I search for the biaxial strain in the (0001) plane that gives ZrSiC2 (P3m1) an in-plane stress of 2.77 GPa, within 0.50 GPa. The runs use PBEsol in VASP. I can run the calculations at -1.6, -0.8, +0.8 and +1.6 % and at no other settings.

Starting at +1.6 %, I get a value of 4.96 GPa. So far the value comes out too high. I choose -0.8 % next because more stretching needs more tensile stress, and it gives -2.74 GPa. From the last two runs, a linear estimate gives about +0.92 %. The nearest available setting is +0.8 %, and there I get 2.57 GPa. It falls within the tolerance, which ends the search after three runs.